## Search among crystals of space group P-6m2 for a target elastic constant C44

Calculations with PBE in VASP 6.6.1 were made, one candidate at a time, to find which of 9 crystals of space group P-6m2 had an elastic constant C44 of 20 GPa within 4 GPa. The table below lists the mean nearest-neighbour distance of each candidate, taken from earlier calculations.

| candidate | mean nearest-neighbour distance (Å) |
|---|---|
| CaZnO2 | 2.193 |
| Ba3Se2S | 3.290 |
| Y2Te2S | 2.911 |
| Sr3Se2S | 3.100 |
| YAlN2 | 2.168 |
| RhRu3 | 2.650 |
| AgSn3 | 3.105 |
| Ca3Se2S | 2.942 |
| Cs3BrCl2 | 3.573 |

The candidates were ordered using earlier results for crystals of space group P-6m2: in those, a larger mean nearest-neighbour distance mostly meant a lower elastic constant C44.

1. First, CaZnO2 was calculated: 61 GPa.
2. This was too high, so a crystal with a larger mean nearest-neighbour distance came next: RhRu3, whose mean nearest-neighbour distance was 2.650 Å. It gave 141 GPa.
3. Against the rule of thumb, RhRu3 took the result further from the target. The mean nearest-neighbour distance was clearly not the only factor, and the search continued. Being too high, the result pointed to a larger mean nearest-neighbour distance. Ba3Se2S (3.290 Å) was calculated next and gave 21 GPa.

This crystal met the target within the tolerance, so the search ended here.